Which of 14 films with (100) faces has a net spin moment per atom of 1.803 μB, within 0.070 μB? The candidates were calculated one at a time with PBEsol in Quantum ESPRESSO 7.5 to answer this.

Known from earlier work, the density of states near the Fermi level of each candidate appears in the table below.

```
candidate	crystal structure	film	DOS within 0.2 eV of the Fermi level (states/eV per atom)
NbVO4(100)	I-4m2	3.9 Å	0.47
MnCoB2(100)	Pmn2_1	7.5 Å	0.47
FeCo2Ni(100)	I-4m2	5.2 Å	1.13
CaCo2P2(100)	I4/mmm	7.6 Å	0.52
MnFe6(100)	C2/m	4.4 Å	1.35
MnP(100)	Pnma	10.3 Å	0.80
SrFePdGe2(100)	I-4m2	8.5 Å	0.66
Cr2SO3(100)	–	9 Å, S at the surface	0.36
MoO2(100)	P4_2/mnm	11.5 Å	0.72
Mn2RuGe(100)	Ama2	4.1 Å	1.01
CoRuSiGe(100)	P2_1	9.3 Å	0.59
MnAs(100)	Pnma	10.8 Å	0.54
FeNi(100)	P4/nmm	3.7 Å	1.28
CaMnSn(100)	P4/nmm	4.4 Å	1.16
```

The choice of candidates was guided by a trend seen earlier for films with (100) faces: where the density of states near the Fermi level is higher, the net spin moment per atom is mostly larger as well.

1. MnFe6(100) is taken first, and its net spin moment per atom comes to 2.377 μB.
2. Being too high, the result leads to FeCo2Ni(100), a candidate with a lower density of states near the Fermi level of 1.13 states/eV per atom. Its calculation gives 1.728 μB.
3. The two most recent results, joined by a straight line, point to a density of states near the Fermi level near 1.16 states/eV per atom, and CaMnSn(100), with 1.16 states/eV per atom the closest of those left, gives 1.304 μB.
4. With CaMnSn(100), the value moves away from the target rather than toward it, so the density of states near the Fermi level cannot be the whole story. The search therefore continues. As the result falls short of the target, FeNi(100), with a higher density of states near the Fermi level of 1.28 states/eV per atom, is calculated next and gives 1.762 μB.

The value is close enough to 1.803 μB to identify this crystal as the one sought, after four runs.